## Finding the biaxial strain in the (001) plane that gives SiGe2 (I4_1/amd) its desired density

At which biaxial strain in the (001) plane does the density of SiGe2 (I4_1/amd) reach 4.33 g/cm³, within 0.01 g/cm³? Calculations with Tersoff in LAMMPS are used to answer this question. Within this study, a crystal can be computed at 0, +1, +2 and +3 % only.

At 0 %, the starting point, the calculation returns 4.42 g/cm³. It is well established that stretching a crystal usually lowers its density. As the current result was too high, the setting +1 % was the sensible next choice, and it returned 4.37 g/cm³. A straight line through the last two runs reaches the target at about +1.8 %. The nearest available setting is +2 %, which gives 4.31 g/cm³. The search ended without a match. The target of 4.33 g/cm³ falls between the results for the adjacent settings +1 % and +2 %, but both miss it by more than the tolerance allows. The nearest result came from +2 %, with 4.31 g/cm³. Interpolating linearly between the two suggests the target would be reached at about +1.7 %.

The runs described above are gathered here in a single table, arranged in the order of their execution.

```
strain (%)  density (g/cm³)
0                      4.42
1                      4.37
2                      4.31
```